For ZrTiO4 (R-3m), we vary the pressure and calculate the lattice parameter a with PET-OMAD-S in UPET until it meets 3.505 Å, within 0.001 Å. For this question, the workflow performs runs at 0, 1.5, 3 and 6 GPa and at no intermediate setting.

The first run, at 0 GPa, gives 3.511 Å. The current result is too high, and pressure usually shortens the lattice parameters. The next run therefore uses 1.5 GPa and yields 3.505 Å. That is within the tolerance, which ends the search after two runs.